Question: which of 9 crystals that contain hydrogen has a maximum atomic spin moment of 1.757 μB, within 0.060 μB? Method: PBEsol in FLEUR, one candidate per run. Before these calculations, each structure had been relaxed with PBE. Earlier calculations give the density of states near the Fermi level of each candidate. They are listed below.

| candidate | structure | DOS within 0.2 eV of the Fermi level (states/eV per atom) |
|---|---|---|
| K2FeAuH6 | P4/mmm | 0.53 |
| K2FeAgH6 | P4/mmm | 0.48 |
| LiFeH4 | Cmmm | 0.44 |
| VHI | P6_3/mmc | 1.24 |
| K2FeCuH6 | P4/mmm | 0.44 |
| CrH2 | fluorite | 0.60 |
| Mn2HN | R-3m | 0.48 |
| K2LiFeH6 | P4/mmm | 0.54 |
| LiTiPbH6 | F-43m | 0.42 |

Earlier results for crystals that contain hydrogen show that a higher density of states near the Fermi level mostly goes with a larger maximum atomic spin moment. This guides the choice of candidates. The first run is for K2LiFeH6. Its maximum atomic spin moment is 2.366 μB. Too high. LiTiPbH6 is chosen next for its lower density of states near the Fermi level of 0.42 states/eV per atom. The result is 0.289 μB. The value falls short. Moving to a higher density of states near the Fermi level, the next candidate is K2FeAuH6 (0.53 states/eV per atom). It gives 2.167 μB. Above the target. The search turns to K2FeCuH6, whose density of states near the Fermi level is 0.44 states/eV per atom, a lower value. Its result is 1.778 μB. That is close enough to 1.757 μB. This crystal is the one looked for.